Using r2SCAN in the unnamed code, the longitudinal speed of sound is calculated candidate by candidate until one of the 10 crystals that contain germanium comes within 0.20 km/s of 7.48 km/s. Each candidate's mean nearest-neighbour distance comes from earlier calculations and is shown in the following table.

| candidate | structure | mean nearest-neighbour distance (Å) |
|---|---|---|
| Ge3C5 | P-43m | 1.7773 |
| Ti2Pt2SiGe | P-4m2 | 2.5499 |
| VRuGe2 | Heusler | 2.6434 |
| ZnCu2GeTe4 | I-42m | 2.5798 |
| GeO2 | P3_221 | 1.7424 |
| Ca6Ge2SO | C2/m | 2.5443 |
| SiGe | P2_1 | 2.4129 |
| GeSe | R3m | 2.6245 |
| SrGeO3 | cubic perovskite | 2.0590 |
| Ge2SeS | P4/mmm | 2.7576 |

Guided by earlier results for crystals that contain germanium, the search assumes that a larger mean nearest-neighbour distance mostly means a lower longitudinal speed of sound.

1. Starting with ZnCu2GeTe4, the calculation gives 3.87 km/s.
2. With the result too low, Ge3C5 follows, having a smaller mean nearest-neighbour distance of 1.7773 Å. It gives 9.21 km/s.
3. By a linear estimate from the last two results, the target corresponds to a mean nearest-neighbour distance of about 2.0373 Å. Among those left, SrGeO3 is nearest with 2.0590 Å. It gives 7.73 km/s.
4. With the result too high, SiGe follows, having a larger mean nearest-neighbour distance of 2.4129 Å. It gives 6.06 km/s.

No crystal was found. The search rule, together with the values computed so far, places the wanted mean nearest-neighbour distance between 2.0590 Å and 2.4129 Å. None of the candidates not yet computed lies in this window. For reference, the nearest result was that of SrGeO3: 7.73 km/s.